We now ask at which thickness of a film with (001) faces the electron affinity of SiGeN2O (P2_1) reaches 3.75 eV, to within 0.01 eV, and we answer this with calculations using PBEsol in the unnamed plane-wave code. The calculations, however, can be carried out only at 4.8, 9.6, 14.4 and 19.2 Å, so any answer has to come from among these settings.

The first run, at 4.8 Å, gives 4.07 eV. A value that is too high at an end of the range tells us which way to go, since settings exist on one side only. The next step is 9.6 Å, and this run gives 3.84 eV. We are moving in the right direction but have not gone far enough. Continuing to 14.4 Å, we obtain 3.77 eV. That step moved the right way yet fell short, so the next run is at 19.2 Å, further along, and it yields 3.75 eV. This meets the target of 3.75 eV within the tolerance, which brings the search to an end.